Finding the biaxial strain in the (0001) plane for a set density in Y4Zr3HfO14 (R-3m)

At which biaxial strain in the (0001) plane does the density of Y4Zr3HfO14 (R-3m) come to 5.899 g/cm³, within 0.020 g/cm³? Calculations with r2SCAN in VASP answer this. Runs are possible at -3, -1.5, 0, +1.5 and +3 % only.

Starting at 0 %, the calculation gives 5.950 g/cm³. So far the result is too high, and stretching a crystal usually lowers its density. The next run therefore uses +3 % and yields 5.731 g/cm³. Since the results at 0 % and +3 % bracket the target, the search continues at +1.5 %, between the two. This gives 5.840 g/cm³. The search ends without a match. The results for 0 % and +1.5 %, two adjacent settings, enclose 5.899 g/cm³ but both miss the tolerance. Of the two, 0 % comes closest with 5.950 g/cm³. Interpolating linearly between them gives an estimate of about +0.7 %.

The table that follows collects the runs described above in chronological order.

| strain (%) | density (g/cm³) |
|---|---|
| 0 | 5.950 |
| 3 | 5.731 |
| 1.5 | 5.840 |